Aim: find the biaxial strain in the (100) plane at which MoTeSe (Cm) has a volume per atom of 22.76 Å³ (tolerance 0.03 Å³). Method: r2SCAN+rVV10, run in VASP. We are restricted to -1.5, -1, -0.5 and 0 %. Any other setting cannot be run.

The first calculation, at -0.5 %, comes out at 23.10 Å³.

As the value is too high and stretching a crystal usually gives it more volume, the search moves to -1 %. This gives 22.94 Å³.

From a linear estimate the target lies at about -1.56 %. The run at -1.5 %, as near as is available, gives 22.77 Å³.

Inside the tolerance, so search finished. Total: three runs.